## Finding the biaxial strain in the (001) plane that gives Nb3Sn (Pm-3n) a chosen density

For Nb3Sn (Pm-3n), the density is to reach 8.996 g/cm³, within 0.007 g/cm³. The biaxial strain in the (001) plane needed for this is found with PBEsol calculations in the unnamed code. The calculations cover only the settings 0, +0.5, +1 and +1.5 %.

At 0 %, the first run gives 9.076 g/cm³.

So far the value is too high. It is known that stretching a crystal usually lowers its density. The search therefore moves to +0.5 %, which gives 9.059 g/cm³.

The last step went the right way, but not far enough. The next run is at +1 %, further on. It gives 9.000 g/cm³.

With this, the target is reached. Three runs were needed in total.

The table below lists all runs in the order in which they were made.

```json
[
  {"strain (%)": 0, "density (g/cm³)": 9.076},
  {"strain (%)": 0.5, "density (g/cm³)": 9.059},
  {"strain (%)": 1, "density (g/cm³)": 9.000}
]
```